For BaHfSi3O9 (P-6c2), the biaxial strain in the (0001) plane is sought that yields a band gap of 6.406 eV, with a tolerance of 0.020 eV. Answers are obtained from HSE06@PBE calculations carried out with GPAW 26.7.0. The crystal structures entering these calculations had been optimized with r2SCAN. The available runs are restricted to settings of -0.8, 0, +0.8 and +1.6 %.

A first calculation is made at 0 %, giving 6.534 eV.
Because the value is too high and one run alone does not reveal which way to proceed, a second calculation at +0.8 % is carried out. It returns 6.410 eV.
This value lies within the tolerance, and the search therefore ends after two runs.